### Searching crystals of two elements for a target bulk modulus

Among 12 crystals of two elements, one with a bulk modulus of 105.52 GPa, within 7.00 GPa, is sought. Each candidate gets a separate HSE06 calculation in the unnamed plane-wave code. The table lists the volume per atom for each candidate, taken from earlier calculations.

```
candidate,structure,volume per atom (Å³)
CdS,zinc blende,25.5
YS,rock salt,20.8
ZnS,rock salt,16.4
PtAs,NiAs type,17.5
TaN,rock salt,10.5
NbMo,CsCl type,16.4
CeS,rock salt,21.8
ThBi,CsCl type,30.2
Cu2C,antifluorite,10.1
PtSb,NiAs type,20.6
TaP,rock salt,15.9
MgS,zinc blende,22.7
```

For crystals of two elements, earlier results show volume per atom and bulk modulus mostly moving in opposite directions. A larger volume per atom therefore points to a lower bulk modulus.

First calculated is TaP: 203.49 GPa. Since the result lies above the target, MgS comes next, with a larger volume per atom of 22.7 Å³. Its value is 59.48 GPa. The last two results, joined by a straight line, place the target at a volume per atom of about 20.5 Å³. PtSb, at 20.6 Å³, is nearest and gives 141.49 GPa. A linear estimate gives a volume per atom of about 21.5 Å³ for the target. Among those left, CeS with 21.8 Å³ is closest, and its value is 99.18 GPa. CeS meets the target with 99.18 GPa, after four runs.